Finding the strain along [110] under uniaxial stress that gives FeCoNi5Pt (P4/mmm) a chosen uniaxial stress

Calculations in VASP with PBE are used here. They should find the strain along [110] under uniaxial stress at which FeCoNi5Pt (P4/mmm) reaches a uniaxial stress of -6.925 GPa, within 0.600 GPa. Each run must use one of the listed settings. These are -2.4, -1.2, +1.2 and +2.4 %.

The search begins at -1.2 %, with a result of -3.363 GPa. We know that more stretching needs more tensile stress. The current value is too high. This points to -2.4 % as the next setting. The result is -7.166 GPa. That is close enough to -6.925 GPa. The search stops after two runs.